At which share of Se replaced by Te does the mean nearest-neighbour distance of PbSe (rock salt) reach 3.15 Å, give or take 0.01 Å? Calculations with PET-OMAD-S in UPET 0.3.1 can answer that. The possible settings are 0, 25, 50, 75 and 100 %. Runs at other values are not an option.

At 0 %, the first calculation comes out at 3.05 Å.

The opening run sat at one end of the range of settings, and its value was too low. With only one direction left to explore, we move to 50 %, which produces 3.14 Å.

This is close enough to the target of 3.15 Å, and the search stops.